Runs with r2SCAN in the unnamed plane-wave code search for the pressure that brings the density of YMgScO4 (Aem2) to 4.603 g/cm³, within 0.020 g/cm³. The available settings are 0, 3, 6 and 12 GPa, and nothing in between can be run.

Starting at 0 GPa yields 4.473 g/cm³.

The value so far is too low. Since pressure raises the density, the next setting is 6 GPa. It gives 4.693 g/cm³.

By a linear estimate, the target lies near 3.5 GPa. The next run uses the nearest setting, 3 GPa, and returns 4.591 g/cm³.

That is within the tolerance of the target, so the search ends.